At which biaxial strain in the (001) plane does the band gap of MgScS2I (I-4m2) come to 4.098 eV, within a tolerance of 0.006 eV? To answer this, a series of GLLB-SC calculations was run in GPAW 26.7.0. The crystal structures used in these calculations had previously been relaxed with r2SCAN. Calculations are available only at -1.5, -0.75, 0, +0.75 and +1.5 %, so the answer can be given only in terms of these settings.

The first setting tried is 0 %, which gives 4.050 eV. This value is below the target, and to find out which way to proceed a second run is made at +1.5 %, which gives 3.985 eV. The direction of the last step was wrong, and the search accordingly moves to -0.75 %, on the other side, where the result is 4.074 eV. A linear estimate based on the last two runs puts the target near -1.36 %. Since the closest setting available is -1.5 %, the run is made there, with a result of 4.098 eV. With this value inside the tolerance, the search is complete, having taken four runs in total.